Finding the share of N replaced by O that gives Ge3N4 (P6_3/m) a chosen lattice parameter c

The share of N replaced by O is varied until the lattice parameter c of Ge3N4 (P6_3/m), calculated with PBEsol in the unnamed code, lies within 0.0030 Å of 3.1080 Å. The choice is limited to 0, 3.12, 6.25 and 12.5 %, since runs are possible only there.

Starting at 0 %, the value is 3.0846 Å. Too low at the end of the range: the first run leaves only one side to search. Running 6.25 % next gives 3.1093 Å. This is within the tolerance, so the search ends after two runs.